Which of the crystals of the WC type has the wanted maximum zone-centre phonon frequency without LO shift

Among 14 crystals of the WC type, we looked for one with a maximum zone-centre phonon frequency without LO shift of 399 cm⁻¹, within 10 cm⁻¹. The maximum zone-centre phonon frequency without LO shift was calculated with PET-OMat-S in UPET 0.3.1, candidate by candidate. The bulk modulus of every candidate was already known from earlier calculations. Here they are.

```json
[
  {"candidate": "ZrHf", "bulk modulus (GPa)": 97.5},
  {"candidate": "NiAg", "bulk modulus (GPa)": 129.5},
  {"candidate": "VN", "bulk modulus (GPa)": 347.5},
  {"candidate": "FePd", "bulk modulus (GPa)": 161.6},
  {"candidate": "ErSc", "bulk modulus (GPa)": 42.8},
  {"candidate": "WSi", "bulk modulus (GPa)": 214.4},
  {"candidate": "TaC", "bulk modulus (GPa)": 274.0},
  {"candidate": "WGe", "bulk modulus (GPa)": 206.3},
  {"candidate": "TaN", "bulk modulus (GPa)": 340.7},
  {"candidate": "WN", "bulk modulus (GPa)": 373.6},
  {"candidate": "NbP", "bulk modulus (GPa)": 183.8},
  {"candidate": "NbN", "bulk modulus (GPa)": 315.6},
  {"candidate": "CoAg", "bulk modulus (GPa)": 124.8},
  {"candidate": "CoCu", "bulk modulus (GPa)": 171.2}
]
```

Earlier results for crystals of the WC type showed a pattern. Those with a higher bulk modulus mostly had a higher maximum zone-centre phonon frequency without LO shift. This guided the choice.

1. We started with CoCu. It gave 262 cm⁻¹.
2. The value fell short, so we moved to a higher bulk modulus. TaC, at 274.0 GPa, gave 493 cm⁻¹.
3. A linear estimate placed the target at a bulk modulus of about 232.2 GPa. Among the remaining crystals, WSi was closest at 214.4 GPa. It came out at 400 cm⁻¹.

This crystal met the target of 399 cm⁻¹. The search ended.